The question is which biaxial strain in the (001) plane gives AlInCdO4 (Imma) a band gap of 1.42 eV, within 0.01 eV. It is answered by calculations with vdW-DF-cx, carried out in SIESTA 5.4.2. The geometries were taken from an earlier relaxation with PBE. Calculations are available only at the following settings: -2.4, -1.2, 0, +1.2 and +2.4 %.

The search begins at 0 %, which gives 1.35 eV. This is too low, and one run does not show which way to move, so a second run is made at -1.2 %. It gives 1.40 eV.

That moved towards the target without reaching it, so the search goes further, to -2.4 %, which gives 1.42 eV. This is within the tolerance, and the search ends after three runs.